Searching crystals of space group Pmm2 for a given shear modulus

Target: a shear modulus of 82.7 GPa, within 3.0 GPa. Candidates: 9 crystals of space group Pmm2. Method: PET-OMat-S in UPET 0.3.1, one calculation at a time. The table lists the volume per atom of each candidate. The values come from earlier calculations.

```
candidate	volume per atom (Å³)
TaNbC2	11.68
ZrTaSiGe	17.60
CuAuPdSn	16.79
Ti2TaNbSi8	14.73
Nb3AlNiMo3	16.03
AlGaInAs3	25.56
Ta3V3Sb2	17.09
Ta2NbCrP4	15.19
Cu3Ag3Bi2	19.03
```

For crystals of space group Pmm2, a larger volume per atom mostly goes with a lower shear modulus. We use this to pick the next candidate. The first candidate is Cu3Ag3Bi2. Its shear modulus comes out at 21.7 GPa. Too low. Next comes a crystal with a smaller volume per atom, TaNbC2 (11.68 Å³). Result: 103.4 GPa. Draw a straight line through the last two results. The target falls at a volume per atom of roughly 13.54 Å³. Next: Ti2TaNbSi8, with 14.73 Å³. It gives 81.5 GPa. This meets the target: Ti2TaNbSi8, with 81.5 GPa. It took three runs.